## Matching a wanted mean nearest-neighbour distance within a set of crystals of space group I-4m2

The task is to find, among 13 crystals of space group I-4m2, a crystal with a mean nearest-neighbour distance of 2.311 Å, within 0.030 Å. We calculate the mean nearest-neighbour distance for one candidate after another, with LAK in VASP.

We already know the mean atomic mass of each crystal, and the table gives these values.

| candidate | mean atomic mass (u) |
|---|---|
| HfSi2GeO8 | 36.3 |
| Ga2InB2As5 | 65.0 |
| TiSi | 38.0 |
| Al2BAs3 | 48.3 |
| Y2AsPS8 | 45.0 |
| Ga3B2N5 | 30.1 |
| SiSn | 73.4 |
| Ga5As4P | 67.9 |
| Al3SbAs2 | 58.8 |
| La2H2C | 58.4 |
| Al2InAs3 | 65.6 |
| Al2In3P5 | 55.3 |
| Si3Ge5Sn2 | 68.5 |

In earlier results for crystals of space group I-4m2, crystals whose mean atomic mass is higher mostly have a mean nearest-neighbour distance that is larger. This gives us a reasonable order in which to try the candidates. We start the search with Ga5As4P and obtain 2.468 Å. The result is above the target. We therefore choose a candidate with a lower mean atomic mass, namely Al3SbAs2 at 58.8 u, and obtain 2.537 Å. The result for Al3SbAs2 moved away from the target, against the rule of thumb, so the mean atomic mass is not all that counts. We continue the search. Since the value is too high, the next candidate should have a lower mean atomic mass. We take Y2AsPS8, with 45.0 u, which gives 2.222 Å. A linear estimate gives a mean atomic mass of about 48.9 u. Among the remaining candidates, Al2BAs3 comes closest at 48.3 u. It gives 2.329 Å. With this, the target of 2.311 Å is met, and the search among the crystals ends.